This workflow looks for the biaxial strain in the (001) plane that brings the minimum direct gap of YNbSiGeS8 (I-4m2) to 1.92 eV, allowing a deviation of 0.01 eV, and answers the question with HSE06@PBE calculations in GPAW. A prior relaxation with LDA provided the crystal structures on which these calculations are based. Calculations are limited to a fixed set of settings, namely -3, -2, -1 and 0 %.

The search begins at −2 %, where the calculation gives 1.95 eV.
This is too high, and a single run does not show which way the setting should move, so a second run follows at 0 %. It gives 1.89 eV.
A linear estimate based on the last two runs gives about −1.0 %, and the run at the nearest available setting, −1 %, results in 1.92 eV.
With this, the target of 1.92 eV is met within the tolerance, and no further runs are needed.